## Crystals of space group F-43m: selecting by longitudinal speed of sound

We search 11 crystals of space group F-43m for a longitudinal speed of sound of 4.480 km/s, within 0.080 km/s. The calculations use SevenNet-l3i5 in SevenNet 0.13.0. One candidate is done at a time. We start from known values. Earlier calculations give the following mean nearest-neighbour distance for the candidates:

```
candidate,mean nearest-neighbour distance (Å)
NbMnInCo,2.676
CdFe5O8,2.066
MgZnIn4O8,2.100
VFeIrGe,2.580
MgZnRh4O8,2.042
TiCo4Mo,2.485
BaSrHfTiO6,2.181
BaSrTiSnO6,2.174
Zn4SiSnO8,1.901
Fe2RuSn,2.666
LiBeCuIr,2.427
```

Among crystals of space group F-43m, earlier results link the two properties. When the mean nearest-neighbour distance is larger, the longitudinal speed of sound is mostly lower. The choice follows this.

Zn4SiSnO8 is calculated first. It gives 5.999 km/s.

Too high. Next comes a crystal with a larger mean nearest-neighbour distance, LiBeCuIr (2.427 Å). Result: 5.130 km/s.

Since the result is too high, the next candidate has a larger mean nearest-neighbour distance. This is Fe2RuSn, with 2.666 Å. Its result: 4.601 km/s.

The last result is too high. So a crystal with a larger mean nearest-neighbour distance is next: NbMnInCo, with 2.676 Å. It gives 4.451 km/s.

This is the crystal that was sought.